# Search over strain along [010] under uniaxial stress for a target mean nearest-neighbour distance in Li2MnO3 (C2/m)

This search fixes the strain along [010] under uniaxial stress for which Li2MnO3 (C2/m) reaches a mean nearest-neighbour distance of 1.912 Å, give or take 0.001 Å. Calculations: LDA, VASP. The setup allows runs at -1.6, -0.8, 0, +0.8 and +1.6 % and at no other settings.

First run at +0.8 %: 1.917 Å.

So far the value is too high, and stretching a crystal usually moves its atoms apart. This points to -0.8 % as the next setting. It gives 1.912 Å.

The value is close enough to 1.912 Å, so the search closes after two runs.